Among 8 films that contain tin, a crystal with an ionisation energy of 8.4 eV, within 0.1 eV, was sought. Candidates were calculated one after another using HSE06@PBE in GPAW. All structures used here had been relaxed beforehand with PBEsol. For each candidate, band gap was available from earlier calculations and is shown here.

\begin{tabular}{lrrr}
\hline
candidate & crystal structure & film & band gap (eV) \\
\hline
SnPbTeSe(11-20) & R3m & 8.8 Å & 1.17 \\
GeSnTeSe(11-20) & R3m & 6.3 Å & 0.70 \\
SnC(110) & zinc blende & 8.9 Å, H-capped & 2.52 \\
SnF2(001) & P4\_12\_12 & 8.2 Å & 4.55 \\
GeSnS2(010) & Cm & 3.9 Å & 1.78 \\
Zn2GeSn2O8(100) & C2/m & 5.2 Å & 3.86 \\
SnSeS(110) & Imma & 8.0 Å & 1.47 \\
Si3Sn(11-20) & R3m & 8.1 Å, H-capped & 1.76 \\
\hline
\end{tabular}

Among films that contain tin, a larger band gap had mostly gone with a higher ionisation energy in earlier results, and the choice was guided by this.

Starting with SnPbTeSe(11-20), the result was 4.8 eV.

Since the last result fell short of the target, Zn2GeSn2O8(100) was tried next, as its band gap of 3.86 eV was larger. It gave 8.4 eV.

The tolerance was met with this crystal, and the search ended.